The shear modulus of 12 crystals that contain arsenic is calculated one candidate at a time, with PET-OMAD-S in UPET, until one reaches 37 GPa within 1 GPa.

Values of the formation energy, taken from earlier calculations, are listed for all candidates.

\begin{tabular}{lrr}
\hline
candidate & structure & formation energy (eV/atom) \\
\hline
Mg4Ag4SbAs3 & P-43m & -0.22 \\
Sc2ZrAs2Se2 & Pmmm & -1.29 \\
Al4AsP3 & I-42m & -0.53 \\
ZnSiBiAs & R3m & 0.06 \\
Al8As7P & Pm & -0.45 \\
Al2AsP & Cm & -0.50 \\
Al4GaIn3As2P6 & Cm & -0.37 \\
AlGa4As2P3 & Cm & -0.39 \\
Al4GaIn5Sb8As2 & C2 & -0.12 \\
In6Sb3AsP2 & Pmm2 & -0.11 \\
YAl2InAs4 & P4/mmm & -0.40 \\
GaInSbAs & Pmm2 & -0.14 \\
\hline
\end{tabular}

Earlier results for crystals that contain arsenic show that a higher formation energy mostly goes with a lower shear modulus. This guides the choice of candidates.

For Al4GaIn5Sb8As2, the first candidate, the shear modulus is 23 GPa. The result lies below the target, so Al4AsP3 is tried next, as its formation energy is lower (-0.53 eV/atom). It gives 41 GPa. Following a linear estimate, the target should lie at a formation energy of about -0.44 eV/atom. No remaining crystal is closer to this than Al8As7P, at -0.45 eV/atom. Its result is 37 GPa. This meets the target within the tolerance, so the search ends here with this crystal.